## Searching crystals of two elements for one with the wanted effective hole mass

To find a crystal with an effective hole mass of 0.532 mₑ (within 0.080 mₑ) among 9 crystals of two elements, I ran revPBE calculations in GPAW, one candidate after another.

From earlier calculations, the minimum direct gap of each candidate is as follows:

```
candidate    structure  minimum direct gap (eV)
CaF2          fluorite                      7.4
MgF2          fluorite                      6.8
GaP        zinc blende                      1.4
CdF2          fluorite                      3.5
SiC             P6_3mc                      3.3
SiC        zinc blende                      4.5
CdTe          wurtzite                      0.7
SnC        zinc blende                      0.5
Si11Ge           P-4m2                      0.7
```

Past results for crystals of two elements show the minimum direct gap and effective hole mass rising together for the most part, with a larger minimum direct gap generally meaning a larger effective hole mass. That shaped the order of the search.

The first candidate was MgF2, with an effective hole mass of 2.158 mₑ. That is too high, so the next candidate had a smaller minimum direct gap: SiC (P6_3mc), at 3.3 eV. It gave 0.602 mₑ. So this is the crystal in question, and the search ended after two runs.